For AlPO4 (P3_121), the task is to locate the biaxial strain in the (0001) plane that gives a strain normal to the plane of 0.28 %, with a tolerance of 0.05 %. The runs are done with CHGNet 0.3.0+D3(BJ) in the chgnet package. Runs exist for -1.6, -0.8, +0.8 and +1.6 % and for no other settings, so the question has to be answered on this grid.

The first run, at +0.8 %, gives -0.28 %.

Our current result is too low. We know from physics that a crystal that is stretched in a plane usually gets thinner across it. This points to -1.6 % as the next setting, and the calculation gives 0.50 %.

The linear estimate from the last two runs is about -0.92 %. The nearest available setting is -0.8 %, and there the value is 0.25 %.

This is within the tolerance of the target, so the search ends here.